Setting biaxial strain in the (0001) plane to reach a chosen maximum zone-centre phonon frequency without LO shift in SiS2 (CdI2 type)

The aim is to find the biaxial strain in the (0001) plane at which SiS2 (CdI2 type) attains a maximum zone-centre phonon frequency without LO shift of 533 cm⁻¹ (tolerance 3 cm⁻¹). Calculations with rVV10 in VASP are used to answer this. Results can be obtained at -1.5, 0, +1.5 and +3 %. Intermediate or additional settings are not available.

A first calculation is made at 0 %, with the result 540 cm⁻¹. This is too high. As a single run does not show which direction to take, a second run is made at +1.5 %. It gives 524 cm⁻¹. No available setting meets the tolerance. The target of 533 cm⁻¹ lies between the results for 0 % and +1.5 %, which are neighbouring settings, yet neither result is close enough. The nearest is 0 %, with 540 cm⁻¹. Linear interpolation between the two results reaches the target at about +0.7 %.